## Which biaxial strain in the (0001) plane gives PbSb2O6 (P-31m) the right minimum direct gap

Here we're looking for the biaxial strain in the (0001) plane that gives PbSb2O6 (P-31m) a minimum direct gap of 2.177 eV, within 0.020 eV. The calculations are done with PBEsol in VASP. We can only run it at -1, 0, +1 and +2 %, so those are the settings to pick from.

At 0 %, the result is 2.315 eV. The value is above the target, but one run doesn't tell us which way to move. At +1 % we get 2.182 eV. That's within the tolerance of the target, so we can stop here.